The question: which of 8 point defects in crystals that contain zinc has a change in volume per atom of 0.607 %, within 0.040 %? The change in volume per atom is calculated with PBEsol+D3(BJ) in SIESTA, for one candidate at a time.

We start from known values. Earlier calculations give the distance to the site's neighbours listed here for each candidate.

\begin{tabular}{lrrr}
\hline
candidate & crystal structure & defect & mean distance to neighbours (Å) \\
\hline
Zn3CdO4 & P3m1 & 6.25\% N & 1.94 \\
MgZn4O5 & Cm & Ga-doped, cell of 30 atoms & 1.89 \\
MgZnO2 & P-4m2 & Al-doped, cell of 32 atoms & 1.81 \\
CaZn2P2 & C2/m & 25\% Si, +1.5\% biaxial strain in the (11-20) plane & 2.45 \\
Zn5HgTe4Se2 & P3m1 & 25\% Sb & 2.63 \\
ZnCdO2 & Pmm2 & 10\% In, +1\% biaxial strain in the (100) plane & 2.11 \\
MgZnSn2O6 & R3 & Ga-doped, cell of 40 atoms & 1.99 \\
Zn8SeS7 & P3m1 & 4.17\% Li & 2.33 \\
\hline
\end{tabular}

Earlier work on point defects in crystals that contain zinc helps here. In those crystals, the change in volume per atom mostly falls as the distance to the site's neighbours rises. So we pick candidates accordingly. ZnCdO2 with 10% In comes first. Its change in volume per atom is 0.306 %. A smaller distance to the site's neighbours should bring the value up. So we try Ga-doped MgZnSn2O6, at 1.99 Å. The result is 0.630 %. So this crystal is the one sought. We stop here.